Using rigid-ion Morse as run in LAMMPS, calculations are performed for ZrTiO4 (I-4m2) at several values of the biaxial strain in the (001) plane until its maximum zone-centre phonon frequency without LO shift lies within 6 cm⁻¹ of 942 cm⁻¹. Runs can be carried out only at -3, -2, -1 and 0 %, so the answer has to be found among these settings.

The initial run is made at −2 % and gives 1016 cm⁻¹. The value lies above the target. Since one run alone does not indicate the direction to take, a second calculation is done at −3 %, which gives 1051 cm⁻¹. The last two runs define a straight line that crosses the target at about +0.1 %. Of the available settings, 0 % is closest, and it yields 939 cm⁻¹. This is close enough to the target to end the search, which took three runs in total.